Finding the biaxial strain in the (001) plane that gives PtIrSi2 (P2_1/m) its target in-plane stress

We look for the biaxial strain in the (001) plane that gives PtIrSi2 (P2_1/m) an in-plane stress of -2.53 GPa, to within 0.50 GPa, using PET-OMAD-S in UPET 0.3.1. The only settings we can calculate are -1.5, -0.75, +0.75 and +1.5 %.

First run at -1.5 %: -5.49 GPa. The value so far is too low. Since more stretching needs more tensile stress, the next run moves to +0.75 %, which gives 2.50 GPa. Drawing a straight line through the last two points puts the target near -0.67 %. At -0.75 %, the nearest option, we obtain -2.58 GPa. The value is close enough to -2.53 GPa, so the search closes after three runs.